The aim is to find the biaxial strain in the (001) plane that brings the maximum zone-centre phonon frequency without LO shift of HfGeO4 (Cmmm) to 711.1 cm⁻¹, within 3.0 cm⁻¹. This is done by a sequence of calculations with MACE-MPA-0 in MACE. The settings open to calculation are restricted to 0, +1, +2 and +3 %.

The first run, at 0 %, gives 762.7 cm⁻¹. A value that is too high was obtained in the first run, which used the end point of the range of settings. The remaining settings all lie on one side of it, and +2 % is taken next. It gives 727.7 cm⁻¹. A straight line drawn through the last two points meets the target at about +2.9 %. The next run is carried out at the nearest available setting, +3 %, with the result 712.0 cm⁻¹. This value lies within the tolerance of the target, so the search is concluded after three runs.

The complete set of runs discussed above is given in the table that follows, arranged in the order of execution.

```
strain (%)	max. phonon at Γ, no LO shift (cm⁻¹)
0	762.7
2	727.7
3	712.0
```